Finding the biaxial strain in the (010) plane that sets the band gap of Zn7HgTe8 (Pm)

This search looks for the biaxial strain in the (010) plane at which Zn7HgTe8 (Pm) has a band gap of 1.37 eV, within 0.02 eV. Each run uses r2SCAN in VASP 6.6.1. Runs are available only at -1.5, 0, +1.5 and +3 %.

The search starts at 0 %. The result is 1.27 eV. The value is below the target. The direction is not yet known. A second run at -1.5 % gives 1.38 eV.

The target of 1.37 eV is reached within the tolerance. The search ends here after two runs. An exact value of 1.37 eV would lie at about -1.36 %, by interpolation between the runs.